This section describes a search: at which biaxial strain in the (001) plane does the density of Hf2TiNiSi8 (Pm) come to 6.12 g/cm³, within 0.01 g/cm³? The calculations were done with PET-OMat-S, using UPET. Keep in mind that calculations can be run only at 0, +1.5, +3 and +4.5 %, so the answer has to be one of these settings.

A first run at 0 % yields 6.21 g/cm³.

The result so far is too high, and stretching a crystal usually lowers its density. On that basis the search continues with +3 %, which returns 6.04 g/cm³.

From the last two runs, a linear estimate gives about +1.6 %. At +1.5 %, the nearest available setting, the result is 6.12 g/cm³.

This meets the target of 6.12 g/cm³ within the tolerance, so no further runs are needed.

For reference, every run is collected in the following table in the order it was carried out.

```
strain (%)  density (g/cm³)
0                      6.21
3                      6.04
1.5                    6.12
```